**Tuning the mean nearest-neighbour distance of BaTi2PbO6 (Amm2) by pressure**

Target: a mean nearest-neighbour distance of 2.0618 Å for BaTi2PbO6 (Amm2), within 0.0030 Å. Setting: pressure. Method: PBEsol in VASP 6.6.1. Calculations are available only at 0, 5, 10 and 20 GPa.

The search begins at 0 GPa, with a result of 2.0313 Å. The search began at an end of the available settings. That result falls short of the target. The next candidate is 5 GPa, on the only side left. It yields 2.0432 Å.

The last two runs suggest, by a straight line, about 12.8 GPa. The closest setting we can use is 10 GPa. It yields 2.0555 Å. This moves toward the target but falls short. At 20 GPa, further on, the result is 2.0689 Å. No setting meets the tolerance. The target of 2.0618 Å lies between the results for 10 GPa and 20 GPa, two neighbouring settings. The closer one is 10 GPa, with 2.0555 Å. A straight line between the two results reaches the target near 14.7 GPa.